### Screening crystals that contain bismuth for a target volume per atom

Among 13 crystals that contain bismuth, I look for one whose volume per atom is 20.089 Å³ within 0.700 Å³. Each candidate gets its own PET-MAD-S 1.6+D3(BJ) calculation in UPET.

For every candidate, the mean atomic mass is known in advance and given below.

```
candidate     structure  mean atomic mass (u)
K4Ag2BiAs          Amm2                    82
BiAsTeSe2           R3m                   114
ScAg2BiS4          P2/m                    75
PbBi6Te10          R-3m                   161
V4AlGaBi2O16         P1                    41
Bi4Te3Se3          R-3m                   146
Bi3SbS6             R3m                    94
Bi8Te9             R-3m                   166
Bi2O3              Fdd2                    93
BiSbTe2Se            Cm                   133
BiSCl              Pnma                    92
Bi3SbTe3SeS2         Cm                   127
Cs3Bi             Fm-3m                   152
```

In earlier results for crystals that contain bismuth, the volume per atom was mostly larger when the mean atomic mass was higher. This guides the search.

The first candidate is BiAsTeSe2, with a volume per atom of 27.479 Å³. Above the target. A crystal with a lower mean atomic mass comes next, BiSCl with 92 u, giving 25.755 Å³. Too high, so I move to a lower mean atomic mass and pick ScAg2BiS4 (75 u). The result is 20.537 Å³. With this crystal the search is complete after three runs.